**Finding the share of Mg replaced by In at which Mg3ZnO4 (Pmmm) reaches a set lattice parameter a**

The question is at which share of Mg replaced by In the lattice parameter a of Mg3ZnO4 (Pmmm) comes to 2.9952 Å, within 0.0040 Å. The runs use PBEsol in the unnamed plane-wave code. Only the settings 0, 4.17, 8.33 and 16.67 % can be computed.

At 8.33 %, the first run gives 3.0400 Å. The value so far is too high. A second run follows at 16.67 %, to see which way to go. Result: 3.0759 Å.

Wrong direction. Next run on the other side, at 4.17 %: 3.0182 Å. Not far enough yet. Going further, to 0 %, gives 2.9933 Å. This matches 2.9952 Å within the tolerance. The search stops after four runs.